There are 8 crystals of space group P-6 that contain nitrogen to choose from. We want one with a minimum direct gap of 0.80 eV, give or take 0.06 eV. Each candidate is calculated in turn with PBE in VASP. Earlier calculations supply one number per candidate: its formation energy. The table gives these numbers.

| candidate | formation energy (eV/atom) |
|---|---|
| Zr3Si3N8 | −1.091 |
| Ti3Si3N8 | −1.133 |
| Hf3Ge3N8 | −0.708 |
| V3In3N8 | −0.210 |
| Sc3V3N8 | −1.044 |
| Ge3Sn3N8 | 0.185 |
| Si3Ge3N8 | −0.559 |
| Hf3Si3N8 | −1.156 |

A rule of thumb guides the next pick. In earlier results for crystals of space group P-6 that contain nitrogen, those with a higher formation energy mostly have a smaller minimum direct gap.

1. We start with Hf3Si3N8. The result is 2.29 eV.
2. To bring the value down, we need a higher formation energy. V3In3N8 has −0.210 eV/atom and gives 0.83 eV.

The result is within the tolerance of the target value. This crystal is the answer.